**The biaxial strain in the (001) plane at which BiSbSeO2 (Cmmm) attains a prescribed density**

Calculations with PBEsol in SIESTA are used to find the biaxial strain in the (001) plane at which the density of BiSbSeO2 (Cmmm) matches 8.154 g/cm³, with a tolerance of 0.010 g/cm³. Runs were possible at -2.25, -1.5, -0.75 and 0 % only, and the discussion below is confined to these settings.

As a starting point, the calculation at -1.5 % gives 8.326 g/cm³. At -0.75 %, the calculation gives 8.237 g/cm³. This setting was selected because the preceding value was too high and because stretching a crystal usually lowers its density.

From the last two runs, a linear estimate gives about -0.05 %. Of the available settings, 0 % lies closest, and it yields 8.149 g/cm³. As this value is within the tolerance of the target, the search is concluded, having required three runs in total.